### Tuning the band gap of ZrHf2SnO8 (Cmmm) by pressure

At which pressure does the band gap of ZrHf2SnO8 (Cmmm) come to 2.81 eV, within 0.01 eV? We answer this with PBE calculations in GPAW. Runs are available at 0, 1.5, 3 and 6 GPa and at no other setting.

Our first run uses 0 GPa and returns 2.72 eV.

With the first run at an end setting already too low, the search continues in the one direction left open. It tries 1.5 GPa and obtains 2.77 eV.

Drawing a straight line through the last two results places the target near 2.7 GPa. We take 3 GPa, the nearest setting we can use, and obtain 2.81 eV.

The value is close enough to the target, so the search concludes after three runs.